### Finding a wanted minimum direct gap among sheets that contain molybdenum

The task is to identify, from 14 sheets that contain molybdenum, a crystal whose minimum direct gap equals 3.524 eV within 0.090 eV. I proceed candidate by candidate, calculating the minimum direct gap with PBEsol in GPAW.

From earlier calculations, the mean nearest-neighbour distance of each candidate is already known. I list these values in the following table.

| candidate | mean nearest-neighbour distance (Å) |
|---|---|
| CdMoTeO6 | 1.86 |
| Mo3TeSe5 | 2.53 |
| WMoO4 | 2.02 |
| WMoTe3S | 2.55 |
| WMoSe3S | 2.45 |
| CdMoSeO6 | 1.80 |
| CdMoSO6 | 1.74 |
| ZrMo2O8 | 1.77 |
| MoO2 | 2.02 |
| Mo2Te3S | 2.55 |
| W3MoO8 | 2.03 |
| Mo3Se2S4 | 2.42 |
| WMoTeSe3 | 2.55 |
| MoS3 | 2.19 |

In earlier results for sheets that contain molybdenum, the mean nearest-neighbour distance and the minimum direct gap have mostly moved in opposite directions, a larger mean nearest-neighbour distance going with a smaller minimum direct gap. I follow this trend in picking the next candidate. The first candidate is Mo3TeSe5, with a minimum direct gap of 1.497 eV. The result is below the target. Moving to a smaller mean nearest-neighbour distance, I took CdMoSeO6, at 1.80 Å, which gives 3.484 eV. That matches the target of 3.524 eV, and the search among the crystals is complete.